At which biaxial strain in the (001) plane does the strain normal to the plane of Co3S4 (Fd-3m) come to −2.280 %, within 0.200 %? This is answered with PBEsol in SIESTA. Runs are available only at -2, -1, +1 and +2 %.

The first run, at −1 %, gives 0.996 %. The next run uses +2 % and gives −2.252 %. This choice follows from the last result, which was too high, and from the fact that a crystal that is stretched in a plane usually gets thinner across it. That is within the tolerance, so no further run is needed.